Searching films that contain hafnium for a crystal with a wanted density of states near the Fermi level

We search 14 films that contain hafnium for one with a density of states near the Fermi level of 1.314 states/eV per atom (to within 0.030 states/eV per atom), calculating candidates one by one with PBEsol in the unnamed plane-wave code. We start from the mean nearest-neighbour distance of the candidates, as found in earlier calculations.

\begin{tabular}{lrrr}
\hline
candidate & crystal structure & film & mean nearest-neighbour distance (Å) \\
\hline
ZrHfSi2(100) & P2\_1/c & 12.2 Å & 2.54 \\
ZrHfTi2N2(100) & Cmmm & 7.0 Å & 2.10 \\
Hf2In5(100) & P4/mbm & 10.2 Å & 2.95 \\
HfB2(11-20) & – & 8 Å, Hf at the surface & 2.00 \\
HfVN2(11-20) & P-6m2 & 8.9 Å & 2.00 \\
HfNiSi2(100) & Pmn2\_1 & 5.7 Å & 2.42 \\
ScHfCu2(110) & P4/mmm & 9.0 Å & 2.62 \\
Hf2V2SO7(010) & – & 13 Å, S at the surface & 1.98 \\
Hf2ZnIn4(100) & – & 10 Å, Zn at the surface & 2.88 \\
Hf4BiAsP2(11-20) & P-6m2 & 9.3 Å & 2.55 \\
ZrHfTa2NbC5(010) & Imm2 & 6.8 Å & 2.19 \\
Hf2Au(110) & – & 9 Å, Au at the surface & 2.85 \\
Hf2CO(10-10) & R-3m & 3.7 Å & 2.09 \\
Zr3Hf4TiSi8(001) & – & 12 Å, Ti at the surface & 2.54 \\
\hline
\end{tabular}

Earlier results for films that contain hafnium show that those with a larger mean nearest-neighbour distance mostly have a higher density of states near the Fermi level, which guides our choice among them. The first result, for HfVN2(11-20), is 0.616 states/eV per atom. Since the value falls short, we try Hf2Au(110), whose mean nearest-neighbour distance is larger at 2.85 Å. It gives 1.320 states/eV per atom. This crystal is the one we were looking for, and the search ends here after two runs.